## Screening crystals that contain silicon for a set effective hole mass

Using RPBE in SIESTA, we calculate the effective hole mass of 17 crystals that contain silicon, one at a time, until we find one at 0.820 mₑ within 0.100 mₑ. Before these calculations, all structures were relaxed with PBEsol. Here are the values of band gap for the candidates, known from earlier calculations.

| candidate | structure | band gap (eV) |
|---|---|---|
| SiC | R3m | 1.9 |
| Si4GeSnO12 | C2 | 3.9 |
| SiGeO4 | I4_1md | 3.0 |
| Si3GeO8 | C2 | 4.8 |
| Sc2ZnSiO6 | P-6m2 | 0.8 |
| Si3CO8 | P3m1 | 5.1 |
| SnSiO4 | C222_1 | 3.1 |
| Si4PbC5 | P3m1 | 0.5 |
| TiNi4SiO8 | F-43m | 1.0 |
| ZrSiC2 | P3m1 | 0.7 |
| SnSiO4 | P2_1 | 2.5 |
| HfSiC2 | P3m1 | 0.8 |
| Zn2SiSnO6 | R3 | 2.6 |
| Si3GeO8 | Immm | 3.8 |
| Si3GeO8 | P3 | 5.0 |
| Zr2HfSiO8 | Pmmm | 1.6 |
| Si2Ge3Sn | I-4m2 | 0.4 |

Among crystals that contain silicon, a larger band gap usually goes with a larger effective hole mass, according to earlier results. This helps us decide which candidate to try next.

Starting with SiGeO4, we find an effective hole mass of 1.321 mₑ. That is too high, so next we take a crystal with a smaller band gap: SnSiO4 (P2_1), whose band gap is 2.5 eV. It gives 4.667 mₑ. With SnSiO4 (P2_1) we ended up further from the target, contrary to the rule of thumb. Clearly band gap does not decide everything, and we continue. We are too high, which points to a crystal with a smaller band gap. With 0.4 eV, Si2Ge3Sn fits, and it gives 0.093 mₑ. Drawing a straight line through the last two results, we expect the target near a band gap of 0.7 eV. The closest remaining candidate is ZrSiC2, at 0.7 eV, which gives 0.827 mₑ. So this crystal is the one we were searching for, and we can stop here.